For WTeSe (single layer), the question is which biaxial strain in its plane gives a band gap of 1.62 eV within 0.02 eV. Each run is an HSE06@PBE calculation in GPAW. The crystal structures were relaxed beforehand with PBE. The answer is limited to the computed settings, which are 0, +0.8, +1.6 and +2.4 %.

At 0 %, the starting point, the result is 1.93 eV.

A value above the target at the end of the range leaves only one direction open. The run with +0.8 % comes next and gives 1.83 eV.

By linear estimate from the last two runs, the target lies near +2.48 %. The run at +2.4 %, the closest setting available, gives 1.62 eV.

The result meets the target of 1.62 eV within the tolerance. The search is complete.